We searched for the strain along [010] under uniaxial stress that brings the volume per atom of SnSeS (C2/m) to 23.996 Å³ within 0.020 Å³, using PBE+D3(BJ) in VASP 6.6.1. Runs are available only at -2, -1, 0, +1 and +2 %.

A first calculation at 0 % yields 24.200 Å³. Because stretching a crystal usually gives it more volume, a result that is too high points to -1 %. That run gives 24.104 Å³. A straight line through the last two runs reaches the target near -2.1 %. The nearest available setting, -2 %, gives 23.997 Å³. The result is within tolerance, which ends the search after three runs.

The table lists every run above in order.

| strain (%) | volume per atom (Å³) |
|---|---|
| 0 | 24.200 |
| -1 | 24.104 |
| -2 | 23.997 |